The task is to determine the pressure that brings the minimum direct gap of AlB3N4 (Imm2) to 2.55 eV within 0.01 eV. All runs use PBEsol+D3(BJ) in SIESTA. Structures: relaxed in advance with r2SCAN+D3(BJ), not with the method used for these values. Runs are available only at the following settings: 0, 1, 2 and 4 GPa.

A first calculation at 0 GPa returns 2.82 eV. Result of the first run, made at an extreme setting: too high. This leaves settings on one side only. 1 GPa is run next and gives 2.77 eV. Correct direction, insufficient step. Next: 2 GPa. Result: 2.69 eV. A straight line through the last two runs reaches the target at about 3.8 GPa. The nearest available setting is 4 GPa, which gives 2.55 eV. This is within tolerance of the target, and the search ends.